Step by step: screening crystals that contain indium for their maximum zone-centre phonon frequency without LO shift

Using PET-OMat-S+D3(BJ) in UPET 0.3.1, we calculate the maximum zone-centre phonon frequency without LO shift of one candidate at a time, looking among 9 crystals that contain indium for one that gives 686.9 cm⁻¹ within 20.0 cm⁻¹. For every candidate, the mean atomic mass is already known. The table lists it.

```
candidate           mean atomic mass (u)
YAl2InN4 (Pmm2)                    39.21
AlIn3Sb3N (R3m)                    93.84
GaIn2P3 (Cmc2_1)                   65.38
In2Se3 (Cmc2_1)                    93.31
GaInSe3 (R3m)                      84.29
Ga3InSbAs3 (Cm)                    83.81
AlGaIn2Sb4 (P-4m2)                101.67
ScInB2S6 (R-3)                     37.38
GaInSe2 (C2/m)                     85.62
```

When we look at earlier results for crystals that contain indium, a higher mean atomic mass tends to go with a lower maximum zone-centre phonon frequency without LO shift. That gives us a sensible way to choose.

1. Our first calculation is for GaIn2P3, with a result of 362.3 cm⁻¹.
2. We are below the target, so we go to ScInB2S6, whose mean atomic mass of 37.38 u is lower. This gives 836.3 cm⁻¹.
3. A linear estimate from the last two results suggests a mean atomic mass of about 46.21 u. Among the crystals still left, YAl2InN4 is nearest, at 39.21 u. Its result is 678.7 cm⁻¹.

We are now close enough to the target of 686.9 cm⁻¹, and this crystal is the one we wanted.